The question is which of 8 crystals of four elements reaches a band gap of 2.4 eV, with a tolerance of 0.1 eV. PBEsol calculations in VASP 6.6.1 test one candidate at a time.

The following values of mean nearest-neighbour distance for the candidates come from earlier calculations.

| candidate | mean nearest-neighbour distance (Å) |
|---|---|
| ZnCdHg4Te6 (Cm) | 2.7398 |
| NaLi7HfO6 (P1) | 1.9338 |
| Si2Ge3SnAs8 (Pm) | 2.4280 |
| AlGa3In2Sb6 (C222) | 2.8335 |
| Ta2Nb3CN4 (Cm) | 2.2027 |
| Sc2AlInN4 (Pmm2) | 2.1677 |
| Al6GaInN8 (C2/m) | 2.0117 |
| Na2TaNbO6 (Amm2) | 1.9556 |

Earlier results for crystals of four elements link mean nearest-neighbour distance and band gap: where the mean nearest-neighbour distance is larger, the band gap is mostly smaller. This rule guides the search.

1. The first candidate is Ta2Nb3CN4, and its band gap comes out as 0.0 eV.
2. The result is too low. Next is NaLi7HfO6, whose mean nearest-neighbour distance is smaller at 1.9338 Å, and it gives 4.8 eV.
3. A straight line through the last two results puts the target at a mean nearest-neighbour distance of about 2.0682 Å. Of those left, Al6GaInN8 comes nearest (2.0117 Å), and it gives 2.4 eV.

This crystal meets the target within the tolerance, which ends the search.